Using PET-MAD-S 1.6 in UPET, candidates from 14 crystals of three elements are calculated one after another until one has a longitudinal speed of sound of 2.2 km/s, within 0.2 km/s. The table gives the known mean atomic mass for every candidate.

```
candidate,structure,mean atomic mass (u)
Hg4TeS3,P3m1,128.27
CdPbSe2,Pmn2_1,119.39
K2PtCl6,Fm-3m,54.00
VMoC2,R3m,42.73
MgGeN2,R-3m,31.24
Li3TlSe3,Pm-3m,66.02
Si10GeSn,Pm,39.35
Rb2Pd3Te4,Fddd,111.18
Zr2TiN,P6_3/mmc,61.08
InAlN2,P-4m2,42.45
WMo2N3,P6_3/mmc,69.63
Hf3CN2,P-3m1,95.92
In5BN6,P31m,55.75
GaIn3P4,Cm,67.26
```

Earlier results show a pattern for crystals of three elements. Those with a higher mean atomic mass mostly have a lower longitudinal speed of sound, which guides the next pick.

The first candidate is Si10GeSn. Its longitudinal speed of sound comes out at 6.9 km/s. Too high. Next comes Rb2Pd3Te4, with a higher mean atomic mass of 111.18 u, giving 2.1 km/s. With this result the search is complete: this crystal meets 2.2 km/s.